Search over thickness of a film with (110) faces for a chosen band gap of InAs (zinc blende)

The aim is to find the thickness of a film with (110) faces that brings the band gap of InAs (zinc blende) to 0.85 eV, with a tolerance of 0.06 eV. Runs were done with PBE in GPAW. Apart from 4.4, 8.8, 13.1 and 17.5 Å, no settings are accessible to the runs.

At 13.1 Å, a value of 0.55 eV is obtained. This is too low, and from one run the direction to go is not known, so a second run is made at 8.8 Å. It gives 0.87 eV. The target of 0.85 eV is thus met within tolerance, and the search stops here.